Our target is a minimum direct gap of 3.15 eV for ScAl2Ga2N5 (R3m), within 0.02 eV. We vary the pressure and calculate each setting with SCAN in VASP. Here the calculation accepts only a few settings, namely 0, 2.5, 5 and 10 GPa.

Our first setting is 10 GPa. It gives 3.30 eV. Our first choice is the setting at one end of the range, and the result is too high. Only one side is left to search. We continue with 5 GPa, which gives 3.16 eV. The result matches 3.15 eV within the tolerance, which ends the search.